Thickness of a film with (11-20) faces and the surface energy of NiAg (WC type)

For NiAg (WC type), the aim is a surface energy of 1.306 J/m² within 0.007 J/m², reached by varying the thickness of a film with (11-20) faces. The runs use EAM in LAMMPS. Calculations are available only at the settings 4, 5.4, 6.7 and 8.1 Å.

At 6.7 Å, the initial run gives 1.199 J/m². The result lies below the target. Since one run alone does not indicate the direction, a second run follows at 5.4 Å, giving 1.207 J/m². Continuing in the same direction, the next run at 4 Å gives 1.307 J/m². The result therefore matches the target of 1.306 J/m² within the tolerance, and no further runs are needed.